**Matching a desired maximum zone-centre phonon frequency without LO shift within a set of crystals of four elements**

Suppose we need a crystal with a maximum zone-centre phonon frequency without LO shift of 255.90 cm⁻¹, within 20.00 cm⁻¹, from a set of 13 crystals of four elements. Calculations with MACE-MPA-0 in MACE are done for one candidate after another.

For each candidate the volume per atom is already known from earlier calculations. These values are collected below.

```json
[
  {"candidate": "LaTaSn2O6 (C2/m)", "volume per atom (Å³)": 15.895},
  {"candidate": "Ta2NbCN2 (Amm2)", "volume per atom (Å³)": 11.568},
  {"candidate": "YAlAsN (P3m1)", "volume per atom (Å³)": 20.689},
  {"candidate": "InTl2AuCl6 (P-3m1)", "volume per atom (Å³)": 31.959},
  {"candidate": "Al9CuAgIr (P4mm)", "volume per atom (Å³)": 15.225},
  {"candidate": "Zn2CdTeS2 (Imm2)", "volume per atom (Å³)": 24.946},
  {"candidate": "MgZnGeO4 (Imma)", "volume per atom (Å³)": 10.981},
  {"candidate": "Ta2NbPN2 (Pm)", "volume per atom (Å³)": 13.532},
  {"candidate": "Al2GaInSb4 (Cm)", "volume per atom (Å³)": 31.295},
  {"candidate": "Na2TaNbO6 (Fm-3m)", "volume per atom (Å³)": 12.753},
  {"candidate": "Ba2ScNbSe6 (Fm-3m)", "volume per atom (Å³)": 28.126},
  {"candidate": "TaCo3Ir3Mo (Amm2)", "volume per atom (Å³)": 13.521},
  {"candidate": "Y4GaAgHg2 (R-3m)", "volume per atom (Å³)": 24.767}
]
```

The choice is guided by a trend seen in earlier results for crystals of four elements: a larger volume per atom mostly comes with a lower maximum zone-centre phonon frequency without LO shift.

1. A first calculation for Ta2NbPN2 yields a maximum zone-centre phonon frequency without LO shift of 404.80 cm⁻¹.
2. Being above the target, this points to a larger volume per atom, so we try LaTaSn2O6 at 15.895 Å³. It yields 739.18 cm⁻¹.
3. With LaTaSn2O6 the result moved away from the target, so the volume per atom does not account for everything. Being above the target, this points to a larger volume per atom, so we try Al2GaInSb4 at 31.295 Å³. It yields 284.60 cm⁻¹.
4. This is too high, so we turn to a crystal with a larger volume per atom: InTl2AuCl6, with 31.959 Å³. It gives 247.31 cm⁻¹.

That settles the search: this crystal is the one that was looked for.